Selecting one of the crystals that contain selenium by its basal-plane lattice thermal conductivity at 300 K

The aim was to find, among 11 crystals that contain selenium, a crystal whose basal-plane lattice thermal conductivity at 300 K is 7.00 W/(m K) to within 0.50 W/(m K). Each candidate was calculated separately using PET-OMAD-S in UPET. Below, the candidates are listed with their mean atomic mass, known in advance.

| candidate | structure | mean atomic mass (u) |
|---|---|---|
| ScAgSe2 | P-3m1 | 77.69 |
| InCuSe2 | P3m1 | 84.08 |
| CsLaSe2 | R-3m | 107.44 |
| Zn3CdSe2S2 | P3m1 | 66.33 |
| ZnBeSe2 | R3m | 58.08 |
| MgCdSe2 | I-42d | 73.66 |
| CdAg2SnSe4 | I-42m | 95.34 |
| MgZn3Se2S2 | P3m1 | 55.31 |
| CdSe | wurtzite | 95.69 |
| MgAg2SnSe4 | I-42m | 84.33 |
| Mg2Zn2CdSe5 | I-4m2 | 68.66 |

The choice of the next candidate is guided by earlier results for crystals that contain selenium, in which a higher mean atomic mass mostly coincided with a lower basal-plane lattice thermal conductivity at 300 K.

For the first candidate, MgCdSe2, the basal-plane lattice thermal conductivity at 300 K comes out as 3.99 W/(m K).

The value is too low. Moving to a lower mean atomic mass, the next candidate was Zn3CdSe2S2, with 66.33 u, and it gave 9.23 W/(m K).

A linear estimate from the last two results points to a mean atomic mass near 69.45 u. The closest remaining candidate is Mg2Zn2CdSe5, at 68.66 u, which gives 7.33 W/(m K).

This is the crystal in question, and the search ends after three runs.